At what share of Mg replaced by Zn does the volume per atom of Mg3As2P4 (P-43m) come to 21.5 Å³, give or take 0.1 Å³? This search answers the question with PBE calculations run in the unnamed code. Runs are available at 0, 33.3, 66.7 and 100 % and at no other settings.

A first calculation at 100 % returns 20.9 Å³. With the starting setting at the edge of what is available and its result below the target, the search can only proceed in one direction. It moves to 33.3 %, where the calculation returns 22.2 Å³. At 66.7 %, the available setting closest to the linear estimate of 69 % from the last two runs, the result is 21.5 Å³. That is within the tolerance, and the search stops here, after three runs in total.

The table below lists every run described above, in the order in which it was made.

```
share replaced (%),volume per atom (Å³)
100,20.9
33.3,22.2
66.7,21.5
```